Which of the crystals that contain tin has the wanted formation energy?

Which of 11 crystals that contain tin has a formation energy of -0.722 eV/atom, within 0.030 eV/atom? We calculate the formation energy with r2SCAN+D3(BJ) in GPAW, one candidate at a time. For every candidate, the mean atomic mass is already known. It is given in the following table.

\begin{tabular}{lrr}
\hline
candidate & structure & mean atomic mass (u) \\
\hline
GeSnBi4Se8 & Cm & 119 \\
ZrSnSe4 & P2/m & 88 \\
TiSnSe3S & P3m1 & 73 \\
W3SnTe4S4 & P3m1 & 109 \\
HfSnSeS3 & P3m1 & 79 \\
ZrHfSn2S8 & Pm & 64 \\
Ge2Sn2TeSe4S3 & P3m1 & 77 \\
Nb2Sn2SeS7 & P3m1 & 61 \\
Ti2Sn3Se10 & C2/m & 83 \\
GeSn3Se8 & P-3m1 & 88 \\
MgSn5O6 & Cm & 59 \\
\hline
\end{tabular}

The choice of candidate is guided by earlier results for crystals that contain tin, in which a higher mean atomic mass mostly came with a higher formation energy. First, we calculate GeSn3Se8. The result is -0.366 eV/atom. Too high. The next choice is TiSnSe3S, with a lower mean atomic mass of 73 u, and it yields -0.890 eV/atom. The value lies below the target. We therefore choose a crystal with a higher mean atomic mass, namely HfSnSeS3 (79 u), which gives -1.202 eV/atom. The result for HfSnSeS3 moved away from the target, against the rule of thumb. So the mean atomic mass is not all that counts. The search goes on. Since the result is below the target, we look for a higher mean atomic mass. Ti2Sn3Se10, at 83 u, gives -0.730 eV/atom. This result meets the tolerance, so this crystal is the one we wanted.